The aim is to find the thickness of a film with (110) faces that brings the surface energy of TiTaC2 (P4/mmm) to 2.037 J/m² within 0.007 J/m², using MACE-MPA-0 calculations performed in MACE. The available runs are restricted to the settings 4.4, 6.6, 8.8 and 11 Å.

Starting at 11 Å, the calculation returns 2.012 J/m². Because the initial run was made at the extreme setting and its value was too low, the search could continue in one direction only. At 6.6 Å the value is 2.101 J/m². The target lies between the results at 6.6 Å and 11 Å, so the next run is at 8.8 Å, between the two. It gives 2.041 J/m². This meets the target within the tolerance, and the search is concluded.

For reference, the complete sequence of runs is tabulated below.

| thickness (Å) | surface energy (J/m²) |
|---|---|
| 11 | 2.012 |
| 6.6 | 2.101 |
| 8.8 | 2.041 |